Which pressure gives Ga4InP5 (R3m) a lattice parameter a of 3.9514 Å, within 0.0020 Å, is determined here by calculations with PBE in CP2K 2026.2. Runs could be performed at 0, 0.5, 1 and 1.5 GPa and at no other settings.

The search begins at 0 GPa, which gives 3.9657 Å. The value so far was too high. Since pressure usually shortens the lattice parameters, the next run moved to 1 GPa, which gave 3.9473 Å. The runs at 0 GPa and 1 GPa lie on either side of the target. At 0.5 GPa, between them, the value is 3.9564 Å. Between 0.5 GPa and 1 GPa, which are neighbours among the available settings, the target of 3.9514 Å is crossed, yet both results miss the tolerance. Of these, 1 GPa comes closest at 3.9473 Å. Linear interpolation places the target near 0.77 GPa.